The task in this entry is to find, among 13 crystals of space group R3m, one whose minimum direct gap is 0.88 eV within 0.10 eV. Each candidate is calculated separately with PBEsol in CP2K 2026.2. For each candidate, the table gives its mean nearest-neighbour distance from earlier calculations.

<table>
<tr><th>candidate</th><th>mean nearest-neighbour distance (Å)</th></tr>
<tr><td>CdZnS2</td><td>2.3823</td></tr>
<tr><td>Cd5Se2S3</td><td>2.5664</td></tr>
<tr><td>Ga2AsP</td><td>2.3929</td></tr>
<tr><td>Al4InP5</td><td>2.3907</td></tr>
<tr><td>KBrO3</td><td>1.9420</td></tr>
<tr><td>SrZrO3</td><td>2.1805</td></tr>
<tr><td>CsBrO3</td><td>2.0100</td></tr>
<tr><td>RbBrO3</td><td>1.9763</td></tr>
<tr><td>AlPN2</td><td>1.8334</td></tr>
<tr><td>YVNi2Sn2</td><td>2.4958</td></tr>
<tr><td>HfPbO3</td><td>2.1245</td></tr>
<tr><td>AlGa4As2P3</td><td>2.3871</td></tr>
<tr><td>GaAlN2</td><td>1.9144</td></tr>
</table>

For crystals of space group R3m, earlier results show that a smaller minimum direct gap mostly comes with a larger mean nearest-neighbour distance. This guides my choice among the candidates.

Beginning with KBrO3, I get 3.26 eV. Since the result lies above the target, I choose a candidate with a larger mean nearest-neighbour distance. It is Ga2AsP (2.3929 Å), and the result is 0.78 eV. This is the crystal I was looking for.